# Screening crystals that contain lithium for a wanted transverse speed of sound

Question: which of 12 crystals that contain lithium has a transverse speed of sound of 2.515 km/s, within 0.080 km/s? The transverse speed of sound is calculated for one candidate at a time, with MACE-MPA-0 in MACE 0.3.16.

Each candidate already has a calculated mean nearest-neighbour distance. These are:

```
candidate        structure  mean nearest-neighbour distance (Å)
LiMgPtSn             F-43m                                2.810
Li2IBr              P4/mmm                                2.880
Na3LiNb4N8            R-3m                                2.218
Ca3Li3CdPb            R-3m                                3.367
NaLiAg2O2             C2/c                                2.116
LiCrAsBr              P3m1                                2.616
SrLi8MgB4O12          P2/m                                1.638
LiMg2Ga            Heusler                                2.886
LiZnP2HO7              P-1                                1.533
LiSnNO              Pca2_1                                1.995
NaLiNi2O4             P2/m                                1.995
LiZnN         half-Heusler                                2.125
```

Guide for the choice: in earlier results for crystals that contain lithium, a larger mean nearest-neighbour distance mostly comes with a lower transverse speed of sound.

1. Run 1 is LiZnP2HO7. Result: 2.944 km/s.
2. The result is above target. Next comes SrLi8MgB4O12, whose mean nearest-neighbour distance is larger at 1.638 Å, and it gives 3.711 km/s.
3. SrLi8MgB4O12 does not fit the trend and moves the value away from the target. The mean nearest-neighbour distance cannot be the whole story. To bring the value down, Na3LiNb4N8 is chosen (mean nearest-neighbour distance 2.218 Å, larger). Result: 3.917 km/s.
4. The result for Na3LiNb4N8 moved away from the target, against the rule of thumb. So the mean nearest-neighbour distance is not all that counts. Since the value is too high, a crystal with a larger mean nearest-neighbour distance is chosen next. This is LiMg2Ga, with 2.886 Å, and it gives 2.469 km/s.

This is the crystal that was looked for, so the search stops here.